At which strain along [001] under uniaxial stress does the minimum direct gap of SiO2 (rutile) come to 5.13 eV? The tolerance is 0.03 eV. To answer this, I ran PBEsol calculations in VASP. We were limited to runs at 0, +1.5, +3 and +4.5 %.

I started at 0 %. This gives 5.32 eV. A value above the target at the end of the range leaves only one direction open. The run with +3 % comes next and gives 4.93 eV.

A linear estimate from the last two runs puts the target near +1.5 %. The closest setting I can use is +1.5 %. The result there is 5.12 eV. This is within the tolerance. The search is complete.